# A search over biaxial strain in the (001) plane for the wanted volume per atom of GaBAs2 (P-4m2)

Take GaBAs2 (P-4m2). We change its biaxial strain in the (001) plane until the volume per atom is 18.258 Å³, within 0.050 Å³. The calculations are MACE-MPA-0, done in MACE. The catch is that runs exist for -2.4, -1.2, 0, +1.2 and +2.4 % and for nothing in between.

We start at 0 %. The result is 18.529 Å³. Right now we are too high. From physics, stretching a crystal usually gives it more volume. So the next run should use -2.4 %. That run gives 18.023 Å³. The last two runs define a straight line. That line reaches the target around -1.3 %. So we go to -1.2 %, which gives 18.276 Å³. That result falls inside the tolerance. The search ends here, with three runs in total.

Every run described above is in the next table. The rows follow the order of the runs.

```
strain (%)  volume per atom (Å³)
0                         18.529
-2.4                      18.023
-1.2                      18.276
```